To answer at which biaxial strain in the (100) plane the mean nearest-neighbour distance of Al6Ni3PtRh2 (Pmm2) reaches 2.5692 Å within 0.0020 Å, runs with PBEsol in VASP 6.6.1 are carried out. Within this work, runs are possible at 0, +1.5, +3 and +4.5 % and at no other settings.

With 0 % as the first setting, the result is 2.5280 Å. It is known that stretching a crystal usually moves its atoms apart. With the present value too low, the next run therefore uses +1.5 %, which yields 2.5403 Å.

According to a linear estimate from the last two runs, the target lies near +5.0 %. The closest available setting, +4.5 %, gives 2.5687 Å. With this value inside the tolerance, the search is complete after three runs.